Target: a maximum gap near the Fermi level of 3.34 eV, within 0.10 eV, among 14 point defects in crystals that contain niobium. Each candidate is calculated in turn using r2SCAN+rVV10 in the unnamed plane-wave code.

The table sets out the distance to the site's neighbours of every candidate, as known from earlier calculations.

```
candidate,crystal structure,defect,mean distance to neighbours (Å)
Sr2NbAlO6,Fm-3m,"Ga-doped, cell of 40 atoms",1.948
LaNbO4,I4_1/a,"Re-doped, cell of 48 atoms",1.853
Nb2O5,C2/c,"Sb-doped, cell of 42 atoms",1.984
ScNbO4,P2/c,"Sn-doped, cell of 48 atoms",2.056
LiNbO3,R3c,12.5% Si,1.810
NbAlO4,Pbcn,"Hg-doped, cell of 48 atoms",2.183
Nb2FePtSn2,I-42d,"P-doped, cell of 24 atoms",2.772
KLi4NbO5,P-1,"Mo-doped, cell of 44 atoms",1.936
NbGaO4,C2/m,"Pb-doped, cell of 36 atoms",2.267
NbInO4,P2/c,"Ge-doped, cell of 24 atoms",2.008
NbGa2SbO8,Cm,"Si-doped, cell of 48 atoms",1.818
LiNbO2,P6_3/mmc,"Se-doped, cell of 32 atoms",2.377
KNbO3,Amm2,16.7% S,2.426
NbVO5,Cm,"Ta-doped, cell of 28 atoms",1.990
```

For point defects in crystals that contain niobium, earlier data link a larger distance to the site's neighbours to a smaller maximum gap near the Fermi level in most cases, and this steers the selection.

1. The search starts with Pb-doped NbGaO4, which gives 1.99 eV.
2. Below target. Next is Re-doped LaNbO4, whose distance to the site's neighbours is smaller, at 1.853 Å. It returns 2.47 eV.
3. As the value is below the target, LiNbO3 with 12.5% Si is chosen next for its smaller distance to the site's neighbours of 1.810 Å. It yields 3.30 eV.

This crystal is the one sought, and the search ends.